Which biaxial strain in the (0001) plane puts the density of AlGaIn2O6 (P-6m2) at 6.13 g/cm³, within 0.01 g/cm³? Calculations with PET-OMat-S in UPET settle it. Runs are only available at -2.25, -1.5, -0.75 and 0 %.

At -0.75 % the result is 6.08 g/cm³. Stretching a crystal usually lowers its density. With the current value too low, that points to -2.25 %, and the run there gives 6.19 g/cm³. A straight line through the last two runs reaches the target at about -1.43 %. The nearest available setting is -1.5 %, which gives 6.13 g/cm³. That is close enough, so the search stops after three runs.